Among 12 crystals that contain tellurium, a crystal with a minimum direct gap of 3.34 eV, within 0.07 eV, is sought. The candidates are calculated individually with PBE0@PBE in GPAW. All calculations start from geometries previously relaxed with PBEsol.

For all candidates, the mean atomic mass is available in advance, as follows.

```
candidate       structure  mean atomic mass (u)
ZnCd2HgTe4          P-4m2                   125
AlGaIn2Te6             P1                   109
Na2Te        antifluorite                    58
In2Te3               P6_1                   122
Zn4TeS3              P3m1                    61
MgCdTe2              P3m1                    98
Ba2TeSeO6              Pm                    58
Cs2Te                Pnma                   131
La8Te3Se3N4            Pm                    99
CdPbTe2O6              Pm                    67
SnTeO4               Cmmm                    52
Ca4Te3Se            Pm-3m                    78
```

Previous calculations on crystals that contain tellurium show that a smaller minimum direct gap is mostly found together with a higher mean atomic mass. The next candidate is chosen with this in mind.

The search starts with Ba2TeSeO6, and the result is 5.19 eV. Being too high, the last result points to a higher mean atomic mass. AlGaIn2Te6, with 109 u, is calculated next and gives 1.99 eV. A linear estimate places the target at a mean atomic mass of about 87 u. The closest remaining choice, Ca4Te3Se with 78 u, returns 3.13 eV. On a linear estimate from the last two results, a mean atomic mass of roughly 72 u is required. The nearest remaining candidate is CdPbTe2O6, at 67 u, which yields 3.37 eV. This is the crystal that was sought, and the search ends here.